This section asks what biaxial strain in the (001) plane brings the minimum direct gap of K2TiHgTe4 (I-42m) to 1.17 eV. A tolerance of 0.01 eV applies, and the calculations use PBE in CP2K 2026.2. The accessible settings are limited to -4.5, -3, -1.5 and 0 %.

A first run at -4.5 % gives 0.97 eV.

The opening run, at an outermost setting, returned a value below the target. All remaining candidates lie on one side of it. The search continues with -3 %, which gives 1.08 eV.

Drawing a straight line through the two latest points places the target near -1.8 %. The run is made at -1.5 %, the nearest available setting, and gives 1.17 eV.

The target of 1.17 eV is thus met within the tolerance. The search ends after three runs.